# Selecting from films with (010) faces by electron affinity

The aim is to find which of 11 films with (010) faces has an electron affinity of 3.8 eV, within 0.1 eV. The electron affinity is calculated for one candidate at a time with HSE06@PBE in GPAW. Geometries come from a prior relaxation with LDA.

For each candidate, the band gap from earlier calculations is given below.

<table>
<tr><th>candidate</th><th>crystal structure</th><th>film</th><th>band gap (eV)</th></tr>
<tr><td>SiGeSnN4(010)</td><td>P2_1/m</td><td>7.8 Å</td><td>1.26</td></tr>
<tr><td>HfO2(010)</td><td>P2_1/c</td><td>10.3 Å</td><td>3.23</td></tr>
<tr><td>Ge5Te4S(010)</td><td>Cm</td><td>8.1 Å</td><td>0.99</td></tr>
<tr><td>GeSnS2(010)</td><td>Cm</td><td>5.8 Å</td><td>0.53</td></tr>
<tr><td>SnSiO4(010)</td><td>Cmmm</td><td>12.8 Å</td><td>3.45</td></tr>
<tr><td>Si2N2O(010)</td><td>Cmc2_1</td><td>11.0 Å</td><td>4.65</td></tr>
<tr><td>K2PtS2(010)</td><td>Immm</td><td>13.7 Å</td><td>1.71</td></tr>
<tr><td>MgZn2S3(010)</td><td>Cm</td><td>5.7 Å</td><td>3.81</td></tr>
<tr><td>Ga3AlN4(010)</td><td>Cm</td><td>4.7 Å</td><td>2.76</td></tr>
<tr><td>Ga3AlAs4(010)</td><td>Cm</td><td>6.0 Å</td><td>1.46</td></tr>
<tr><td>LiSbSe2(010)</td><td>Cm</td><td>11.2 Å</td><td>0.45</td></tr>
</table>

The candidates are films with (010) faces. For such films with (010) faces, earlier results link a larger band gap with a smaller electron affinity in most cases. The choice relies on this link.

Starting with HfO2(010), the result is 1.5 eV. Below target. Next is GeSnS2(010), chosen for its smaller band gap (0.53 eV), with the result 3.8 eV. This crystal meets the target, which ends the search.